The width of the top valence band of SnSe2 (CdI2 type) as a function of isotropic strain

The aim is the isotropic strain that brings the width of the top valence band of SnSe2 (CdI2 type) to 2.16 eV within 0.08 eV. The calculations use r2SCAN+rVV10 in the unnamed code. Calculations are available only at -5.42, -3.35, -1.14, 0 and +2.85 %.

The first run, at +2.85 %, gives 1.18 eV.

Starting from an extreme setting, the first run fell short of the target. With one side of the range excluded, -1.14 % was chosen next and gave 1.75 eV.

A straight line through the last two runs reaches the target at about -4.0 %. The nearest available setting, -3.35 %, gives 2.21 eV.

This result lies within the tolerance, which ends the search after three runs.